Finding the biaxial strain in the (010) plane that gives Si2N2O (Cmc2_1) the wanted band gap

Using r2SCAN in Quantum ESPRESSO, we search for the biaxial strain in the (010) plane that gives Si2N2O (Cmc2_1) a band gap of 5.43 eV, within 0.03 eV. The geometries were not relaxed in this step, but earlier with PBEsol. The settings available for the runs were -3.6, -2.4, -1.2 and 0 %, and no others.

Our first run is at -2.4 %, and it comes out at 5.87 eV.

Since the value is too high and one run leaves the direction open, we add a run at 0 %, giving 5.45 eV.

With this result inside the tolerance, we can stop the search.